The aim is to find the pressure at which the volume per atom of HfC (zinc blende) equals 14.3 Å³, within a tolerance of 0.1 Å³. The calculations use LDA in GPAW 26.7.0. The set of settings at which calculations were possible is limited to 0, 4, 8 and 12 GPa.

A first run is made at 0 GPa, giving 15.3 Å³. At this stage the result is too high. It is known that pressure lowers the volume per atom, and the search therefore moves to 8 GPa. This setting gives 14.6 Å³.

On a linear estimate from the last two points, the target should be reached at roughly 11.4 GPa. At 12 GPa, the nearest setting available, the calculation gives 14.3 Å³. Since this agrees with the target of 14.3 Å³ to within the tolerance, the search concludes after three runs.

All of the calculations mentioned in the preceding paragraphs are summarised below in chronological order.

```
pressure (GPa)  volume per atom (Å³)
0                               15.3
8                               14.6
12                              14.3
```